The question is which of 12 crystals of space group C222 reaches an effective electron mass of 0.237 mₑ, to within 0.030 mₑ. Each candidate is calculated separately with r2SCAN, using VASP 6.6.1. The following table gives the band gap of the candidates, taken from earlier calculations.

| candidate | band gap (eV) |
|---|---|
| Hf2GeO6 | 4.952 |
| Cd6Te4SeS | 0.997 |
| ZrHf2SiO8 | 4.517 |
| Mg6Te4SeS | 2.725 |
| HfSi2O6 | 5.533 |
| ZnBe2Br6 | 4.255 |
| ZrSi2O6 | 5.588 |
| Ga4Cu2AsPSe4 | 0.365 |
| ZnBe2Cl6 | 5.517 |
| ZnBe2F6 | 6.648 |
| Hf3SnO8 | 4.800 |
| Si2CO6 | 6.676 |

The choice is guided by earlier results for crystals of space group C222. In these, the crystals with a larger band gap mostly also have a larger effective electron mass.

The first candidate is Ga4Cu2AsPSe4. Its effective electron mass comes out as 0.067 mₑ.

Too low. Following the rule of thumb, we pick Cd6Te4SeS, with a larger band gap of 0.997 eV. The result is 0.094 mₑ.

From the last two results, a straight line points to a band gap near 4.344 eV. ZnBe2Br6 is nearest among those left, with 4.255 eV, and gives 0.471 mₑ.

Linear estimate from the last two results: band gap about 2.233 eV. The nearest remaining candidate, Mg6Te4SeS at 2.725 eV, gives 0.252 mₑ.

This crystal meets the target of 0.237 mₑ within the tolerance. The search ends here, after four runs.